The aim was to find which of 11 crystals of three elements had a minimum direct gap of 0.93 eV, within 0.10 eV. The minimum direct gap was calculated for one candidate at a time with PBEsol in GPAW.

The formation energy of each candidate was known from earlier calculations and is listed below.

| candidate | structure | formation energy (eV/atom) |
|---|---|---|
| AlIn4P5 | Cm | -0.29 |
| BaTeSe | Cc | -1.25 |
| Na2CaSe2 | Ibam | -1.27 |
| BaLiAs | P6_3/mmc | -0.98 |
| CuBiTe2 | Pnma | -0.10 |
| NbFeBi | half-Heusler | -0.04 |
| RbYF4 | R-3m | -3.70 |
| La2WO6 | Ccce | -3.05 |
| Tl2IBr | P4/mmm | -0.79 |
| YPS4 | I-4 | -0.94 |
| TlPbCl3 | Pnma | -1.11 |

In earlier results for crystals of three elements, those with a higher formation energy mostly had a smaller minimum direct gap, and this trend guided the search. The first calculation, for La2WO6, gave a minimum direct gap of 3.12 eV. Being too high, this pointed to a crystal with a higher formation energy. The choice was Na2CaSe2, with -1.27 eV/atom, and it gave 2.06 eV. The result was above the target, and the next candidate was chosen with a higher formation energy. This was Tl2IBr (-0.79 eV/atom), which gave 1.42 eV. A straight line through the last two results put the target at a formation energy of about -0.42 eV/atom. Of the crystals left, AlIn4P5 came nearest (-0.29 eV/atom), and it gave 0.98 eV. The search ended here, since this crystal was the one being looked for.